This section finds, by MACE-MPA-0 calculations in MACE 0.3.16, the thickness of a film with (001) faces at which the mean nearest-neighbour distance of AlGaO3 (C2/m) comes within 0.001 Å of 1.805 Å. Calculations are available only at 5.6, 11.1, 16.7 and 22.2 Å.

An initial calculation at 22.2 Å gives 1.813 Å. The value from the first run, taken at the outermost setting, was too high. This left one side of the range open, and 11.1 Å was tried next, with the result 1.805 Å. This satisfies the tolerance for the target value 1.805 Å, and the search ends after two runs.